Finding the biaxial strain in the (001) plane that gives MgSiN2 (I-42d) its wanted minimum direct gap

Calculations with PBEsol in VASP tell us at which biaxial strain in the (001) plane the minimum direct gap of MgSiN2 (I-42d) equals 3.75 eV within 0.01 eV. The available runs use -3.6, -2.4, -1.2 and 0 %, and nothing lies in between.

The search begins at 0 %, which gives 3.56 eV. The search starts at the end of the available range, but the value there is too low. As a result, every remaining candidate lies on one side, and -1.2 % comes next. It yields 3.60 eV. We continue in the same direction to -2.4 %, since the last step did not go far enough. The result is 3.66 eV. The last two runs, joined by a straight line, point to about -4.2 %. At -3.6 %, the nearest available setting, we find 3.75 eV. This lies within the tolerance, so the search stops after four runs.